## A target maximum atomic spin moment among films that contain platinum

Here there are 12 films that contain platinum, and the goal is the one whose maximum atomic spin moment comes to 3.058 μB, within 0.100 μB. Each candidate is calculated separately with PBE, using Quantum ESPRESSO.

Here is the density of states near the Fermi level for each candidate, taken from earlier calculations:

```
candidate       crystal structure                     film  DOS within 0.2 eV of the Fermi level (states/eV per atom)
AlCoNi3Pt(100)                  –  13 Å, Al at the surface                                                       1.13
Fe3Co2Pt(110)              P4/mmm                    3.9 Å                                                       0.88
Ni3PdPt(100)                    –   8 Å, Pd at the surface                                                       1.64
VPtSi(110)           half-Heusler                    6.2 Å                                                       0.84
MnNi3Pt(100)                    –   8 Å, Mn at the surface                                                       1.18
NiPt2Mo(100)                    –   9 Å, Ni at the surface                                                       1.16
NiPdPt2(110)                 Pmmm                    4.5 Å                                                       1.81
Ni3Pt(001)                   C2/c                    5.5 Å                                                       1.62
Fe2Ni9Pt(0001)              P-3m1                    6.2 Å                                                       1.25
MnPtSb(110)          half-Heusler                   11.0 Å                                                       0.42
CoNi3Pt2(100)                   –  13 Å, Pt at the surface                                                       1.39
Ni2Pt(100)                   Immm                    6.7 Å                                                       1.62
```

Among earlier results for films that contain platinum, those with a higher density of states near the Fermi level mostly have a smaller maximum atomic spin moment, so that is what guides the choice here.

The first candidate is Ni2Pt(100), with a maximum atomic spin moment of 0.893 μB. Since that is too low, Fe3Co2Pt(110), with a lower density of states near the Fermi level of 0.88 states/eV per atom, is next. Result: 3.005 μB. So the search stops here, since this crystal is the one we were after, found after two runs.